Tuning the maximum zone-centre phonon frequency without LO shift of BaCa2PbO (P4/mmm) by biaxial strain in the (100) plane

For BaCa2PbO (P4/mmm) I looked for the biaxial strain in the (100) plane that gives a maximum zone-centre phonon frequency without LO shift of 255 cm⁻¹, accepting a deviation of up to 1 cm⁻¹. The calculations were done with SevenNet-0 in SevenNet. The settings open to me are -0.5, 0, +0.5 and +1 %. Nothing in between can be run.

Starting point: 0 %, with a result of 260 cm⁻¹. The result lies above the target. To see which way the value moves, I made a second run at +1 %. It comes out at 250 cm⁻¹. From the last two runs, a linear estimate points to about +0.50 %, so I chose +0.5 % as the nearest available setting. It gives 255 cm⁻¹. The result is within tolerance of the target, so no further runs are needed. Total: three runs.